For NbGa3 (I4/mmm), which biaxial strain in the (001) plane gives a c-axis Drude plasma energy of 2.29 eV within 0.02 eV? Calculations with PBEsol in the unnamed code decide. Only the settings -1.5, -0.75, 0, +0.75 and +1.5 % are available for calculation.

At +0.75 %, the first run gives 2.38 eV. The value is too high. One run does not give the direction, so a second run follows at 0 %: 2.46 eV.

The linear estimate is about +1.59 %, and the nearest setting available is +1.5 %. It gives 2.30 eV. This is close enough to the target, and the search ends here after three runs.